The question here is which strain along [001] under uniaxial stress brings the maximum zone-centre phonon frequency without LO shift of PbTiO3 (P4mm) to 752.2 cm⁻¹ within 0.4 cm⁻¹, and we address it with PBE in Quantum ESPRESSO 7.5. Because the runs could be performed only at -2.25, -1.5, -0.75 and 0 %, the search for the wanted value is restricted to these settings.

At 0 %, the initial run gives 754.8 cm⁻¹. With the first run at a limit of the range and its value too high, the search could move in one direction only. It turned next to -0.75 %, and the result was 752.3 cm⁻¹. The search ends at -0.75 %, where the result of 752.3 cm⁻¹ meets the target of 752.2 cm⁻¹, after two runs.